We asked at which strain along [0001] under uniaxial stress the lattice thermal conductivity at 300 K of YScAlN3 (P3m1) reaches 7.79 W/(m K), to within 0.10 W/(m K), and answered this with PBEsol calculations in VASP. Only the settings -2, -1, 0, +1 and +2 % are accessible in these calculations.

The search begins at 0 %, with a result of 8.33 W/(m K). Because the value is too high and one run gives no direction, we made a second run at +1 %. This yields 7.79 W/(m K). The result falls within the tolerance, which completes the search after two runs.